Task: find the pressure at which the maximum zone-centre phonon frequency without LO shift of C (diamond) reaches 1313.8 cm⁻¹, within 2.0 cm⁻¹. Calculations with PBEsol in Quantum ESPRESSO answer this. Only the following settings are available for runs: 0, 4, 8, 12 and 16 GPa.

Starting at 0 GPa gives 1309.4 cm⁻¹. The opening run at the end of the available range fell short of the target. With one side excluded, 8 GPa is tried next. It gives 1331.8 cm⁻¹. The target lies between the results at 0 GPa and 8 GPa. The next run, at 4 GPa, gives 1320.7 cm⁻¹. Look at 0 GPa and 4 GPa. No other setting lies between them. The target of 1313.8 cm⁻¹ falls between their results. But both results miss the tolerance. So the search ends with 0 GPa as the closest, at 1309.4 cm⁻¹. Drawing a straight line between the two results gives about 1.6 GPa.